### A target band gap among crystals of three elements

Which of 9 crystals of three elements has a band gap of 3.7 eV, within 0.2 eV? We calculate the band gap for one candidate at a time with r2SCAN+D4 in the unnamed code.

The table gives the known mean atomic mass of each candidate.

```
candidate                  mean atomic mass (u)
LiBH4 (P6_3mc)                                4
CaMoO4 (I4_1/a)                              33
BiVO4 (I4_1/a)                               54
KHF2 (I4/mcm)                                20
ZnAl2O4 (spinel)                             26
BaSnO3 (cubic perovskite)                    61
SrMoO4 (I4_1/a)                              41
AgNO3 (R3m)                                  34
AgNO3 (R3c)                                  34
```

Earlier results on crystals of three elements show mean atomic mass and band gap moving in opposite directions in most cases. So a higher mean atomic mass points to a smaller band gap.

1. First comes ZnAl2O4, with a result of 4.8 eV.
2. The result exceeds the target, so a higher mean atomic mass is needed. AgNO3 (R3m) has 34 u and gives 2.0 eV.
3. With a straight line through the last two results, we expect the target near a mean atomic mass of 29 u. We take CaMoO4 (33 u) and get 3.8 eV.

This crystal fits. No further candidate is needed.